**Screening crystals of space group P4/mmm that contain tungsten by mean nearest-neighbour distance**

Here we go through 12 crystals of space group P4/mmm that contain tungsten, calculating the mean nearest-neighbour distance of one at a time with PBE in SIESTA 5.4.2, until one reaches 2.7684 Å within 0.0300 Å. The mean atomic mass is already known for every candidate and is listed below.

| candidate | mean atomic mass (u) |
|---|---|
| CrW3O12 | 49.72 |
| WSeO2 | 73.70 |
| HfWO4 | 71.05 |
| CaW2PbS6 | 80.73 |
| TiWN2 | 64.93 |
| WSO6 | 38.99 |
| W3MoO12 | 52.47 |
| PtW | 189.46 |
| Al5RuW2 | 75.46 |
| TiNbAl5W | 57.44 |
| NiW | 121.27 |
| WMoO6 | 46.97 |

Earlier work on crystals of space group P4/mmm that contain tungsten shows that their mean nearest-neighbour distances mostly grow with their mean atomic masses, so the mean atomic mass of a candidate is a fair guide to its mean nearest-neighbour distance.

1. The first candidate is W3MoO12, and its mean nearest-neighbour distance comes out as 1.9162 Å.
2. The result is below the target. Next is NiW, with a higher mean atomic mass of 121.27 u, which gives 2.6660 Å.
3. We need a higher value, so we choose PtW with its higher mean atomic mass of 189.46 u. It gives 2.7453 Å.

This crystal is the one we were looking for.